Out of 10 crystals that contain magnesium, which one has a volume per atom of 38.3 Å³, within 0.4 Å³? We calculate volume per atom one candidate at a time with BLYP+D3 in SIESTA 5.4.2. We already have the mean atomic mass for every candidate, listed below.

| candidate | mean atomic mass (u) |
|---|---|
| MgZn5S6 (P3m1) | 45.3 |
| NaLaMg4As4 (P2/m) | 55.9 |
| NaLaMg4P4 (P2/m) | 38.3 |
| CsRbMg2I3Br3 (P-6m2) | 88.7 |
| Mg2Zn2SeS3 (P3m1) | 44.3 |
| Mg3ZnS4 (Cmmm) | 33.3 |
| MgS (rock salt) | 28.2 |
| MgGeAs2 (Pna2_1) | 61.7 |
| Mg3ZnS2O2 (Cmmm) | 29.3 |
| Mg3ZnO4 (Cmmm) | 25.3 |

So to pick the next candidate, we lean on what earlier results show for crystals that contain magnesium: those with a higher mean atomic mass mostly have a larger volume per atom.

The first candidate is Mg3ZnS4, which gives 18.0 Å³. This is too low. A crystal with a higher mean atomic mass is next. This is CsRbMg2I3Br3, with a mean atomic mass of 88.7 u. It gives 38.5 Å³. That matches the target of 38.3 Å³ within the tolerance, so this crystal is the one we wanted.